To find the pressure at which Hf3TiB4 (Cmmm) had a density of 10.00 g/cm³, within 0.03 g/cm³, a series of PBEsol calculations was run in GPAW 26.7.0. Only the settings 0, 3, 6, 9 and 12 GPa were available for the runs.

At 0 GPa, the first run gave 9.83 g/cm³.

The value so far was too low. Since pressure raises the density, the next run used 6 GPa, which gave 10.15 g/cm³.

Drawing a straight line through the last two results placed the target near 3.2 GPa. The closest setting available was 3 GPa, and it gave 9.99 g/cm³.

Since this fell within the tolerance, the search stopped after three runs.